**Selecting among crystals of space group P1 by volume per atom**

The search looks among 9 crystals of space group P1 for one with a volume per atom of 26.35 Å³, within 0.60 Å³. Candidates are calculated one by one with r2SCAN+D3(BJ) in the unnamed code. Below, each candidate is listed with its known mean atomic mass.

```
candidate   mean atomic mass (u)
GeSn3Se2S6                 64.92
Zn4SiGe3N8                 38.72
GaIn2Se3                   89.38
Ge3SnSe2S6                 57.24
GaAg2BSe3S                 70.66
GaB5AsN5                   22.39
Y5In3O12                   49.05
TaMo4Se10                  90.30
Zr4Se5S3                   71.33
```

Earlier results for crystals of space group P1 show that those with a higher mean atomic mass mostly have a larger volume per atom. This trend guided the choice of candidates. The first candidate is GeSn3Se2S6, with a volume per atom of 27.34 Å³. Since the value is above the target, Y5In3O12 is chosen for its lower mean atomic mass of 49.05 u. Its result is 13.21 Å³. A linear estimate from the last two results gives a mean atomic mass of about 63.81 u. Of the remaining candidates, Ge3SnSe2S6 (57.24 u) is closest. It yields 25.38 Å³. Expected range for the mean atomic mass: 57.24 u to 64.92 u, from the results so far and the search rule. Target: 26.35 Å³. No untried candidate falls inside this range. Nearest computed value: 25.38 Å³, for Ge3SnSe2S6.